Which of these 14 crystals that contain tin has a formation energy of -0.6898 eV/atom? We accept anything within 0.1000 eV/atom and check candidates one by one with r2SCAN calculations in GPAW 26.7.0. The mean atomic mass is known for each crystal on the list:

```
candidate            mean atomic mass (u)
KSn2Cl5 (I4/mcm)                    56.72
ZrSnO3 (P4mm)                       51.59
Ca2TiSnO6 (Fm-3m)                   34.27
SnPbI2F2 (P4mm)                    102.95
Cd4GeSn3As8 (C2)                    92.36
InGeSnSb3Te8 (Pm)                  120.87
TiSnS4 (I-4)                        49.14
Zr5AuSn3 (P6_3/mcm)                112.14
SnAs (rock salt)                    96.82
AlAgSnTe4 (I-4)                    109.14
GeSn (Amm2)                         95.67
Cu2AuSn (Heusler)                  110.69
Pt3Sn7 (Im-3m)                     141.62
MnPd2Sn (Heusler)                   96.62
```

We can use a trend from earlier results: among crystals that contain tin, the mean atomic mass and the formation energy mostly rise together. So when the formation energy should be higher, we pick a candidate whose mean atomic mass is higher.

First up is Pt3Sn7, with a formation energy of -0.2469 eV/atom.

The result exceeds the target. The next choice, InGeSnSb3Te8, has a lower mean atomic mass of 120.87 u and gives -0.0630 eV/atom.

With InGeSnSb3Te8 we actually got further from the target, which the rule of thumb didn't predict. Clearly the mean atomic mass doesn't decide everything. Since the result is too high, we look for a lower mean atomic mass. SnPbI2F2 has 102.95 u. Its result is -1.6149 eV/atom.

From the last two results, a straight line says we need a mean atomic mass of roughly 113.63 u. Among the remaining crystals, Zr5AuSn3 is nearest with 112.14 u. Its result is -0.6622 eV/atom.

This result is close enough to -0.6898 eV/atom, which makes it the crystal we were after.